For SiO2 (P6_3/mmc), the share of Si replaced by Ge required to bring the band gap to 2.19 eV, within 0.20 eV, was established by a series of PBE calculations with VASP. Runs can be performed only at the settings 0, 25, 50, 75 and 100 %, and no intermediate values are accessible.

A first run at 50 % gave 3.79 eV. As the result exceeded the target and one run does not indicate the direction, a second calculation was performed at 25 %, yielding 4.35 eV. The last step went in the wrong direction, so 100 %, on the other side, was tried next. It gave 2.22 eV. Agreement within the tolerance was thereby reached after three runs, and the search was ended.

The runs described above are summarized below in chronological order.

```
share replaced (%),band gap (eV)
50,3.79
25,4.35
100,2.22
```